We look for the biaxial strain in the (10-10) plane that brings the in-plane stress of KLuS2 (R-3m) to 2.685 GPa within 0.300 GPa, using PET-OMat-S+D3(BJ) in UPET 0.3.1. Only -3, -1.5, +1.5 and +3 % are available as settings for the runs.

The search begins at -1.5 %, which gives -1.643 GPa. The current result is too low. We use the fact that more stretching needs more tensile stress and choose +3 % as the next setting. This run gives 2.753 GPa. With this run the target 2.685 GPa is met within the tolerance. The search is complete after two runs. Between the runs, an interpolation places the exact value of 2.685 GPa near +2.93 %.